The question is: what pressure brings the change in volume per atom of H2C5S2BrN2 (P2_1/c) to −11.1 %, to within 0.5 %? The calculations use r2SCAN+D4 in the unnamed plane-wave code. Runs can be done at 1, 2, 3 and 4 GPa, and at no other setting.

The first run, at 4 GPa, gives −16.5 %. The result of the first run, made at the edge of the range of settings, was below the target. This leaves settings on one side only. Of these, 3 GPa is run next, with the result −14.0 %. The linear estimate from the last two runs is about 1.8 GPa. At 2 GPa, the nearest available setting, the result is −10.9 %. The value is close enough to the target of −11.1 %, so no further run is needed.